This section determines the pressure for which the volume per atom of Zr3Mo2N5 (R-3m) is 11.22 Å³ within 0.01 Å³. All runs use PET-MAD-S 1.6 in UPET. Runs are available at 0, 2, 4 and 6 GPa and at no intermediate or further settings.

The first run, at 0 GPa, gives 11.30 Å³. It is known that pressure lowers the volume per atom. With the current value too high, this points to 2 GPa as the next setting. The run gave 11.22 Å³. This is sufficiently close to the target of 11.22 Å³, so the search ends after two runs.